# Dependence of the volume per atom of HfNbCN (R3m) on strain along [1-100] under uniaxial stress

Calculations with r2SCAN in VASP 6.6.1 are used to find the strain along [1-100] under uniaxial stress at which HfNbCN (R3m) attains a volume per atom of 11.39 Å³, to within 0.02 Å³. Calculations are available only at the settings -3, -1.5, 0, +1.5 and +3 %.

Starting at 0 %, the calculation returns 11.47 Å³.

The value obtained so far is too high. Since stretching a crystal usually gives it more volume, the next run uses -1.5 %, which gives 11.39 Å³. The target of 11.39 Å³ is thereby met within the tolerance, and the search ends after two runs.